### Which of the crystals that contain palladium has the elastic constant C33 we want

The question was which of 10 crystals that contain palladium comes to an elastic constant C33 of 100 GPa, within 8 GPa. I calculated the elastic constant C33 one candidate at a time with SevenNet-l3i5 in SevenNet.

The following table gives the formation energy of all the candidates, as found in earlier calculations.

```
candidate,structure,formation energy (eV/atom)
PdIrRe6,P-6m2,-0.1463
Mn2CoPd,P4/mmm,-0.1586
CaZrPd2Sn2,R3m,-0.7684
Pd5SiPb,R3m,-0.3213
Ni9PdPt2,P4/mmm,-0.0539
AgAu2Pd,P-6m2,-0.0557
PdIrGe,P4/nmm,-0.2697
Pd4Si3Ge,R3,-0.4221
BaPd2AsP,P4mm,-0.8204
Ho2ZnPd,P4/mmm,-0.6542
```

The choice was guided by earlier results for crystals that contain palladium, where those with a higher formation energy mostly also have a higher elastic constant C33. The first candidate was Mn2CoPd, with an elastic constant C33 of 199 GPa. That is too high, so next I took a crystal with a lower formation energy: Pd5SiPb, whose formation energy is -0.3213 eV/atom. It gave 163 GPa. From a straight line through the last two results I estimated a formation energy of about -0.6060 eV/atom, and Ho2ZnPd, at -0.6542 eV/atom, was the closest one still untried. Its result was 100 GPa. That makes this crystal the one being looked for, and the search stops here.